## A crystal with a given density of states near the Fermi level among crystals that contain ruthenium

This section looks for a density of states near the Fermi level of 0.810 states/eV per atom among 11 crystals that contain ruthenium, with a tolerance of 0.030 states/eV per atom. Calculations use revTPSS in VASP 6.6.1 and are done one by one. The crystal structures were relaxed beforehand with r2SCAN. We already have the mean atomic mass for every candidate, as follows.

| candidate | mean atomic mass (u) |
|---|---|
| Nb2CuRu (P4/mmm) | 87.61 |
| Sc2FeRuO6 (R3) | 34.28 |
| NiPtRu2 (Pmmm) | 113.98 |
| Al4CuRu (C2/m) | 45.42 |
| Co3Pd2RuSi3 (Amm2) | 63.88 |
| Al5Ni3CuRu (P4mm) | 47.56 |
| Ta3NbRu4 (I4/mmm) | 130.00 |
| Al3Cu4Ru3 (Pm) | 63.83 |
| CoRu3 (Pmm2) | 90.54 |
| Al3Cu2Ru (Fmm2) | 51.52 |
| AlRuBi2O6 (R-3) | 64.20 |

For crystals that contain ruthenium, a higher mean atomic mass mostly goes with a higher density of states near the Fermi level. The choice of candidate follows this.

A first calculation on AlRuBi2O6 gives 0.421 states/eV per atom.

Too low. Next is CoRu3, whose mean atomic mass is higher at 90.54 u. The result is 0.983 states/eV per atom.

A linear estimate from the last two results gives a mean atomic mass of about 82.43 u. The closest remaining candidate is Nb2CuRu (87.61 u), which gives 0.803 states/eV per atom.

That is within the tolerance, so this crystal is the one sought. The search took three runs.